The question addressed here is at which pressure the mean nearest-neighbour distance of Si13Ge (Cm) comes to 2.345 Å within 0.001 Å. Calculations with r2SCAN in VASP provide the answer. Calculations are available only at the settings 0, 0.5, 1 and 1.5 GPa.

A first calculation at 0 GPa yields 2.356 Å. The value obtained so far is too high. Since pressure usually brings the atoms closer together, the next run uses 1 GPa, which gives 2.348 Å. Following a straight line through the two latest results leads to about 1.37 GPa. The nearest setting, 1.5 GPa, produces 2.345 Å. This satisfies the tolerance, which concludes the search.

The table below collects the runs described above in chronological order.

```
pressure (GPa),mean nearest-neighbour distance (Å)
0,2.356
1,2.348
1.5,2.345
```